Which of 10 crystals of space group I-4m2 has a minimum direct gap of 0.71 eV, within 0.10 eV? The minimum direct gap is calculated for one candidate at a time, with MS2 in VASP. The formation energy of every candidate is known from earlier calculations. Here they are.

```
candidate  formation energy (eV/atom)
Y2AlInN4                        -1.05
HfSi2GeO8                       -2.64
Y2GaInN4                        -0.83
Si3Ge5Sn2                        0.09
Y2ScInN4                        -1.35
SiGe4                            0.02
HfGeO4                          -2.66
HfTiSi2O8                       -3.15
GeSnO4                          -1.75
AlIn2As3                        -0.34
```

Earlier results for crystals of space group I-4m2 show that a higher formation energy mostly goes with a smaller minimum direct gap. We use this to choose.

HfGeO4 is calculated first. Its minimum direct gap is 3.61 eV.

This is too high, so we need a higher formation energy. Si3Ge5Sn2 has 0.09 eV/atom. Its result is 0.42 eV.

Linear estimate for the formation energy: about -0.16 eV/atom. Nearest remaining candidate: SiGe4, with 0.02 eV/atom. Result: 0.66 eV.

The result meets 0.71 eV. This is the crystal we sought, found after three runs.